Finding the pressure that gives TiPbSO2 (Amm2) a set minimum direct gap

The task was to find the pressure that brought the minimum direct gap of TiPbSO2 (Amm2) to 0.74 eV, within 0.03 eV. Calculations were done with revTPSS in VASP. The search was limited to the settings for which runs were possible, namely 0, 4, 8 and 12 GPa.

The first run, at 0 GPa, gave 1.02 eV. With the first run at one end of the range and its value too high, the remaining settings all lay on one side. We ran 8 GPa next and obtained 0.52 eV. Following a straight line through the previous two runs to about 4.5 GPa, we ran at the nearest setting, 4 GPa, and obtained 0.74 eV. This was within the tolerance, and the search ended after three runs.

The runs described above are summarised below in chronological order.

| pressure (GPa) | minimum direct gap (eV) |
|---|---|
| 0 | 1.02 |
| 8 | 0.52 |
| 4 | 0.74 |